The task is to find the share of Ti replaced by Sb that brings the lattice parameter b of TiO2 (Pnma) to 2.96 Å, within 0.01 Å. Calculations with r2SCAN in the unnamed code answer it. We restrict the search to 0, 6.25, 12.5 and 25 %, since the setup allows runs at these settings only.

At 12.5 %, the first calculation yields 3.00 Å.

Too high so far. To learn which way to go, we add a run at 25 %, which gives 3.03 Å.

The direction is wrong, so the next run is at 6.25 %, on the opposite side. It yields 2.98 Å.

The last step goes the right way but not far enough, so we continue to 0 %. It gives 2.96 Å.

This lies within the tolerance, and the search closes after four runs.